# Pressure as a control on the lattice parameter c of Si3Ge2SnN8 (Pm)

Using PBEsol in the unnamed plane-wave code, we look for the pressure that brings the lattice parameter c of Si3Ge2SnN8 (Pm) to 7.86 Å, allowing a tolerance of 0.01 Å. No settings other than 0, 5, 10 and 15 GPa were considered in the runs.

The first run, at 10 GPa, gives 7.78 Å. The current value is too low, and the physics offers a clear guide here: pressure usually shortens the lattice parameters. Following this, the search turns to 0 GPa, where the value is 7.97 Å.

Fitting a straight line to the last two results gives an estimate of about 5.8 GPa. The nearest available choice is 5 GPa, where the calculation returns 7.86 Å. With the result now inside the tolerance, the search ends. It required three runs in all.

All runs mentioned in this section appear in the table below, listed chronologically.

```
pressure (GPa)	c (Å)
10	7.78
0	7.97
5	7.86
```